Here I looked for the share of Li replaced by Mg that gives LiAlO2 (P4_12_12) a distance to the site's neighbours of 1.9991 Å, allowing a deviation of 0.0020 Å. All runs used PBEsol in the unnamed code. Keep in mind that we can only run the calculations at 0, 6.25, 12.5 and 25 %, so the answer has to be one of those settings.

I started at 12.5 %, which gives 2.0099 Å. Too high so far. To see which way the value moves, a second run was made at 25 %, with the result 2.0384 Å. From the last two runs, a linear estimate gives about 7.8 %. Taking the nearest available setting, 6.25 %, the result is 1.9987 Å. This result is within the tolerance, which ends the search.